We seek the biaxial strain in the (010) plane at which Ti3MoSi4 (Pmmm) has a mean nearest-neighbour distance of 2.54 Å, within 0.01 Å. The answer comes from PBEsol calculations in VASP. The calculations can be done at -2.25, -1.5, -0.75 and 0 % only.

A first run at 0 % gives 2.56 Å. A value that is too high calls for a change of setting. Since stretching a crystal usually moves its atoms apart, the change went toward -0.75 %. This gave 2.54 Å. This is close enough to the target of 2.54 Å. The search stops here.